For AlGaIn2Sb4 (Cm), which share of Sb replaced by As brings the mean nearest-neighbour distance to 2.58 Å, within 0.01 Å? We calculate it with PBE, using VASP. The available runs are at 0, 25, 50, 75 and 100 % only.

We start at 50 % and get 2.60 Å. Too high, and with a single point the direction is unclear. A second run at 25 % gives 2.65 Å. That step went the wrong way, so we try 75 %, on the other side. It gives 2.58 Å. That is inside the tolerance. No further runs are needed.